Finding the pressure that gives ZrNbCN (P4/mmm) the wanted lattice parameter a

Goal: find the pressure at which ZrNbCN (P4/mmm) has a lattice parameter a of 3.1335 Å, give or take 0.0020 Å. Method: PBEsol in VASP 6.6.1. The runs are limited to the following settings: 0, 4, 8, 12 and 16 GPa.

Starting point 4 GPa, result 3.1597 Å.

Pressure usually shortens the lattice parameters. Given that the value is too high, 12 GPa is the sensible next setting, and it gives 3.1349 Å. Good enough. The search ends here, after two runs in total.